Search for a specified density among crystals of space group P4/nmm

Which of 15 crystals of space group P4/nmm has a density of 2.6 g/cm³, to within 0.3 g/cm³? To answer this, the density is calculated for individual candidates in turn, using r2SCAN in VASP 6.6.1.

The mean atomic mass of each candidate is already known and is listed below.

| candidate | mean atomic mass (u) |
|---|---|
| BaLiTeF | 72.72 |
| NiPdGe | 79.25 |
| SrClF | 47.36 |
| AuPd | 151.69 |
| Li6SbAs | 29.79 |
| Cd2TeSe | 107.85 |
| TiPbN2 | 70.77 |
| NaCdSi | 54.49 |
| ZrPbN2 | 81.61 |
| BaCdSbF | 97.62 |
| Li2TiSiO5 | 18.87 |
| Na2InH4O4F | 20.65 |
| HfPbN2 | 103.43 |
| KMnBi | 101.01 |
| Mg2SeS | 39.91 |

Among crystals of space group P4/nmm, a higher mean atomic mass has in earlier results mostly gone with a higher density. The choice of candidates is guided accordingly. For Mg2SeS, the first candidate, the calculated density is 3.5 g/cm³. The result lies above the target, so Li6SbAs is taken next because of its lower mean atomic mass of 29.79 u. It gives 3.1 g/cm³. Since the result exceeds the target, the next candidate should have a lower mean atomic mass. This is Na2InH4O4F (20.65 u), which gives 2.8 g/cm³. The search is therefore complete, with this crystal as the result after three runs.